Selecting from films that contain lanthanum by minimum direct gap

We seek a crystal among 15 films that contain lanthanum with a minimum direct gap of 3.117 eV, within 0.100 eV. The minimum direct gap is computed for one candidate at a time. The calculations use PBEsol in the unnamed code. From earlier calculations we have the following mean nearest-neighbour distances.

| candidate | crystal structure | film | mean nearest-neighbour distance (Å) |
|---|---|---|---|
| LaBiTeO2(100) | I4mm | 4.0 Å | 2.343 |
| LaTaSiGeO8(100) | I-4m2 | 10.4 Å | 1.780 |
| LaSO(110) | Cmce | 10.7 Å | 2.211 |
| LaScO3(100) | Pnma | 8.6 Å | 2.106 |
| La5Bi5Se2O18(001) | – | 10 Å, Se at the surface | 2.177 |
| La2MgHfSeO5(11-20) | – | 11 Å, Se at the surface | 2.147 |
| La3YO6(11-20) | P3m1 | 5.8 Å | 2.218 |
| LaTaSi2O8(100) | I-4m2 | 10.3 Å | 1.730 |
| La2SeNF(110) | C2/m | 15.1 Å | 2.445 |
| LaTaO4(110) | Cmc2_1 | 11.4 Å | 1.985 |
| La5As4P(100) | Immm | 4.3 Å | 2.811 |
| La2SbTe3(100) | P4/nmm | 8.8 Å | 3.088 |
| LaNbO4(101) | I4_1/a | 4.9 Å | 1.916 |
| La2MgHfSO5(11-20) | – | 11 Å, S at the surface | 2.134 |
| LaNiBi(110) | half-Heusler | 9.4 Å | 2.636 |

We limit the rule to films that contain lanthanum. For these, earlier results show that a larger mean nearest-neighbour distance mostly means a smaller minimum direct gap. The next candidate is chosen accordingly.

We start with La2MgHfSeO5(11-20). The result is 2.705 eV. Too low. The next candidate needs a smaller mean nearest-neighbour distance. We take LaScO3(100), at 2.106 Å. The result is 3.672 eV. The value is too high. We choose La2MgHfSO5(11-20), whose mean nearest-neighbour distance is larger, at 2.134 Å. It returns 3.063 eV. This matches the target of 3.117 eV. The crystal sought is found after three runs.